We want to find the share of In replaced by Al at which GaIn2Sb2P (I-4m2) has a lattice parameter a of 4.182 Å, allowing 0.009 Å either way. Each run is a calculation with PBEsol in the unnamed plane-wave code. Runs are available at 0, 25, 50, 75 and 100 % and at no other settings.

The first run, at 75 %, gives 4.226 Å. The value is above the target, but a single run does not show the direction. A second run at 25 % gives 4.313 Å.

The last step took us further from the target, so we try 100 %, on the other side. It gives 4.185 Å. This is within the tolerance of the target, so the search ends here after three runs.

The runs described so far are summarised below, in the order in which they were done.

| share replaced (%) | a (Å) |
|---|---|
| 75 | 4.226 |
| 25 | 4.313 |
| 100 | 4.185 |